At which biaxial strain in the (0001) plane does the volume per atom of Hf5C2N3 (R-3m) come to 11.525 Å³, within 0.040 Å³? This is answered by MACE-MPA-0 calculations carried out in MACE. Runs are restricted to -2.4, -1.2, 0, +1.2 and +2.4 %, and no other settings can be used.

Starting at 0 %, the result is 11.918 Å³.

It is known that stretching a crystal usually gives it more volume. With the current value too high, −2.4 % was therefore chosen next, and 11.553 Å³ was obtained. With this, 11.525 Å³ is matched within the tolerance after two runs, and the search is closed.